Finding the share of Ba replaced by Sr that gives BaSnO3 (cubic perovskite) the wanted density

Here we search for the share of Ba replaced by Sr that gives BaSnO3 (cubic perovskite) a density of 6.563 g/cm³, within 0.050 g/cm³. Each run is a calculation with rigid-ion Morse in LAMMPS 22 Jul 2025. The available settings are 0, 33.3, 66.7 and 100 %, and runs can only be done at these values.

The first run, at 33.3 %, gives 6.892 g/cm³.

We are above the target, and one run is not enough to know the direction. So the next run is at 0 %, and it gives 7.191 g/cm³.

If we draw a straight line through the last two results, it hits the target at about 70 %. We run the nearest available setting, 66.7 %, and get 6.587 g/cm³.

This falls within the tolerance, so the search is finished.